### Adjusting biaxial strain in the (001) plane to reach a target volume per atom in HfTi2VO8 (Cm)

For HfTi2VO8 (Cm), the biaxial strain in the (001) plane is varied until the volume per atom comes to 12.50 Å³ within 0.04 Å³, with each run calculated by PBE in VASP 6.6.1. We can run the calculations at -3, -1.5, 0, +1.5 and +3 %, and at no other settings.

A first run at 0 % comes out at 12.69 Å³. The value so far is too high. Because stretching a crystal usually gives it more volume, the next run uses -3 %, which gives 12.30 Å³. From the last two runs, a straight line puts the target at about -1.5 %. Closest to that is -1.5 %, with a result of 12.48 Å³. Here the result falls within the tolerance around the target 12.50 Å³, and the search ends.